# Matching a required Young's modulus within a set of crystals that contain niobium

Which of 9 crystals that contain niobium reaches a Young's modulus of 354.6 GPa, within 7.0 GPa, is settled by calculation. With PET-OMAD-S in UPET 0.3.1, the candidates are treated one at a time. We begin from the mean nearest-neighbour distance of the candidates, available from earlier calculations and listed below.

| candidate | structure | mean nearest-neighbour distance (Å) |
|---|---|---|
| YNbBe2SiGe | P3m1 | 2.38 |
| Hf3Nb2CN4 | R-3m | 2.21 |
| HfNbSi2 | Pmc2_1 | 2.53 |
| Nb4CN4 | I4/m | 2.11 |
| NbAl5 | P6_322 | 2.79 |
| Nb4AsP3 | Fdd2 | 2.52 |
| Nb6WAs5C2 | P3m1 | 2.46 |
| NbW3Si7Ge | I4mm | 2.62 |
| ZrNbSiGe | Pmm2 | 2.64 |

For crystals that contain niobium, previous results indicate that the mean nearest-neighbour distance and the Young's modulus tend to move in opposite directions, those with a larger mean nearest-neighbour distance mostly having a lower Young's modulus. We use this to pick candidates.

For NbAl5, the first candidate, the calculation gives a Young's modulus of 195.0 GPa.

This is too low, so the next candidate should have a smaller mean nearest-neighbour distance: YNbBe2SiGe, with a mean nearest-neighbour distance of 2.38 Å. It gives 257.1 GPa.

The value falls short, so we pick Nb4CN4, whose mean nearest-neighbour distance is smaller at 2.11 Å. It yields 356.8 GPa.

Its result lies within the tolerance of the target, so this is the crystal sought, found after three runs.